This section describes a search for the pressure that brings the mean nearest-neighbour distance of V (bcc) to 2.568 Å, within a tolerance of 0.003 Å. All runs used r2SCAN in the unnamed code. The setting can take only the values 0, 4, 8, 12 and 16 GPa, and no other values were available for the calculations.

The search begins at 16 GPa, with a result of 2.522 Å. Our value is too low. We know that pressure usually brings the atoms closer together, so the next setting to try is 8 GPa, and it yields 2.551 Å. The linear estimate based on the last two runs is about 3.3 GPa. At 4 GPa, the nearest setting available, the result is 2.567 Å. This is within the tolerance of the target, and the search ends here.

For reference, every run discussed so far is collected in the following table in the order it was made.

```
pressure (GPa)  mean nearest-neighbour distance (Å)
16                                            2.522
8                                             2.551
4                                             2.567
```